Which of 8 crystals with the Heusler structure has an entropy at 298 K of 32.7 J/(K·mol of atoms), within 0.1 J/(K·mol of atoms)? The entropy at 298 K is calculated for one candidate at a time with LDA in VASP. Already available for all candidates is the mean atomic mass, listed here.

```
candidate	mean atomic mass (u)
LiGa2Ir	84.7
Li2MgIn	38.3
LiGa2Rh	62.3
Li2MgTl	60.6
LiPd2Sn	84.6
Mg2AgRh	64.8
Li2MgPb	61.3
TiNbMo2	83.2
```

For crystals with the Heusler structure, earlier results point to a trend: a higher mean atomic mass mostly comes with a higher entropy at 298 K. The choice of candidates follows it.

For LiGa2Rh, the first candidate, the result is 31.4 J/(K·mol of atoms).

This is too low, so a crystal with a higher mean atomic mass comes next: TiNbMo2, whose mean atomic mass is 83.2 u. It gives 30.2 J/(K·mol of atoms).

Contrary to the rule of thumb, the result for TiNbMo2 is further from the target. The mean atomic mass alone does not settle the matter, and the search proceeds. The next candidate, LiGa2Ir, has a higher mean atomic mass (84.7 u), as the last result was too low. It gives 32.6 J/(K·mol of atoms).

With this crystal found, the search is complete after three runs.